The aim is to identify which of 10 films that contain scandium has a band gap of 0.5 eV within 0.1 eV. Candidates are calculated one after another with PBEsol in VASP. Values of mean nearest-neighbour distance from earlier calculations are given for each candidate in the following table.

| candidate | crystal structure | film | mean nearest-neighbour distance (Å) |
|---|---|---|---|
| Y2Sc3N5(100) | C2/m | 19.0 Å | 2.20 |
| ScBi(110) | rock salt | 8.4 Å | 2.93 |
| ScAlGaN3(110) | I4mm | 8.6 Å | 2.03 |
| ScN(001) | rock salt | 13.5 Å | 2.20 |
| YScInN3(010) | Imm2 | 4.7 Å | 2.24 |
| Sc2Al3InN6(10-10) | P31m | 9.8 Å | 1.91 |
| Sc3AlInN5(110) | I4mm | 4.4 Å | 2.08 |
| ScNbSi2(100) | Pmn2_1 | 5.5 Å | 2.50 |
| ScAlN2(010) | Pmmn | 6.5 Å | 2.08 |
| Sc5Al3In2N10(11-20) | – | 8 Å, In at the surface | 2.08 |

Candidates are selected using a trend found in earlier results for films that contain scandium: those with a larger mean nearest-neighbour distance mostly have a smaller band gap.

1. The calculation of Sc2Al3InN6(10-10) is carried out first and gives 2.1 eV.
2. The last result exceeds the target. A candidate with a larger mean nearest-neighbour distance is therefore calculated: ScNbSi2(100) (2.50 Å), which yields 0.0 eV.
3. Drawing a straight line through the last two points, the target should sit near a mean nearest-neighbour distance of 2.36 Å. YScInN3(010) is nearest among those left, with 2.24 Å, and comes out at 1.5 eV.

The search was concluded without a match after three runs. Based on the results obtained and the rule used to guide the search, the sought crystal is expected to have a mean nearest-neighbour distance between 2.24 Å and 2.50 Å, but none of the untried candidates falls within this range. The closest result was obtained for ScNbSi2(100), with 0.0 eV.